## Screening crystals that contain fluorine by shear modulus

We are looking among 12 crystals that contain fluorine for one with a shear modulus of 7.74 GPa, give or take 0.70 GPa. Candidates are calculated one by one with PBEsol in VASP. For each candidate, the volume per atom from earlier calculations is listed below.

| candidate | structure | volume per atom (Å³) |
|---|---|---|
| Zn3Br4F2 | I4/mmm | 23.980 |
| Li4ClF3 | Pm-3m | 10.505 |
| CsF | rock salt | 26.428 |
| K2IF | P4/mmm | 34.544 |
| BaSrNF | R3m | 20.587 |
| CaHgF4 | P4/mmm | 13.829 |
| Rb2GeF6 | P-3m1 | 15.659 |
| CsHgF3 | cubic perovskite | 19.202 |
| K4BrF3 | Pm-3m | 24.495 |
| Na2IF | P4/mmm | 25.288 |
| BaSiF6 | R-3m | 12.907 |
| SrPb3F8 | Pm-3m | 16.788 |

The choice is guided by earlier results for crystals that contain fluorine, where a larger volume per atom usually came with a lower shear modulus. First up is Rb2GeF6, with a shear modulus of 12.70 GPa. The result is above target, so a larger volume per atom is called for. CsHgF3 has 19.202 Å³ and comes out at 17.66 GPa. CsHgF3 moved us further from the target, contrary to the rule of thumb. So volume per atom alone does not decide it, and we continue. Since the value is too high, we try Na2IF, which has a larger volume per atom of 25.288 Å³. Result: 11.43 GPa. A straight line through the last two results puts the target at a volume per atom of about 28.893 Å³. Of the crystals left, CsF comes nearest, at 26.428 Å³, and it gives 10.95 GPa. Above target, so on to K2IF, where the volume per atom is larger (34.544 Å³). It gives 8.15 GPa. Done. K2IF gives 8.15 GPa, close enough to 7.74 GPa, and it took five runs.